Screening of crystals that contain magnesium by bulk modulus

Sought: a crystal among 12 crystals that contain magnesium whose bulk modulus is 79.2 GPa, within 2.0 GPa. The bulk modulus is obtained with PET-OMAD-S in UPET, for one candidate at a time.

For each candidate, the volume per atom had already been calculated. These values are collected in the table below.

```
candidate	structure	volume per atom (Å³)
Mg2GePBr3	P4/mmm	22.85
Ca2MgSe3	P-3m1	23.48
Mg5Cd	C2/m	21.63
YMg2PC	P4mm	17.78
Mg2Sb	I4/mmm	23.13
MgAu2SnSe4	C2/m	23.12
Mg4SiSn	P4/mmm	23.22
LiMgSb	half-Heusler	23.89
Mg2CdPCl3	P4/mmm	20.94
MgCu2	cubic Laves	13.89
Mg2HfGeSe6	R3	22.98
MgZn2CdTe4	P3m1	30.85
```

For crystals that contain magnesium, earlier results indicate that the bulk modulus mostly falls as the volume per atom rises. Candidates were therefore chosen on this basis. MgAu2SnSe4 is calculated first. A bulk modulus of 52.6 GPa is obtained. A crystal with a smaller volume per atom is required, as the last value is too low. YMg2PC, whose volume per atom is 17.78 Å³, yields 79.1 GPa. The target of 79.2 GPa is matched within the tolerance by this crystal, and the search was closed after two runs.